## Searching among crystals with the Heusler structure for a target lattice parameter a

Among 10 crystals with the Heusler structure, we look for a lattice parameter a of 6.20 Å, allowing a tolerance of 0.02 Å. The lattice parameter a is computed with PW91 in GPAW, one candidate at a time. The mean atomic mass of each candidate is already known and is listed below.

```
candidate,mean atomic mass (u)
MnInCu2,74
Al2CoRu,53
TiZn2Ni,59
LiAl2Co,30
LiZn2Ni,49
TiAl2Co,40
Al2FeCo,42
TiNbRu2,86
MnRh2Sn,95
MnInNi2,72
```

For crystals with the Heusler structure, earlier results indicate that the lattice parameter a is mostly larger when the mean atomic mass is higher. The search makes use of this. The first candidate is MnInNi2, with a lattice parameter a of 6.05 Å. Because this is too low, the search moves to TiNbRu2, a crystal with a higher mean atomic mass of 86 u. Its result is 6.26 Å. Because this is too high, the search moves to MnInCu2, a crystal with a lower mean atomic mass of 74 u. Its result is 6.20 Å. With this result, the crystal sought has been found, after three runs in total.